Finding a crystal with a given lattice parameter a among crystals of space group I-4m2

Which of 8 crystals of space group I-4m2 has a lattice parameter a of 3.61 Å, within 0.02 Å? We calculated the lattice parameter a one candidate at a time with PBEsol+D3(BJ) in GPAW 26.7.0. We already had the mean atomic mass of each candidate, listed here.

| candidate | mean atomic mass (u) |
|---|---|
| Cd2HgTe2Se | 126.60 |
| AlGa2As2P | 57.87 |
| Al3Sb2As | 66.56 |
| Al2InAsP2 | 50.94 |
| Mg2HgTe2Se | 97.23 |
| Al2InAs2P | 58.27 |
| Al2BAsP2 | 33.61 |
| Al2GaAs3 | 58.08 |

Earlier results for crystals of space group I-4m2 show that those with a higher mean atomic mass mostly have a larger lattice parameter a, which guides the choice among these candidates.

A first calculation for AlGa2As2P yields a lattice parameter a of 3.94 Å. Since the result is too high, we chose Al2BAsP2, whose mean atomic mass is lower at 33.61 u, and obtained 3.61 Å. The result falls within the tolerance, so this is the crystal the search was looking for.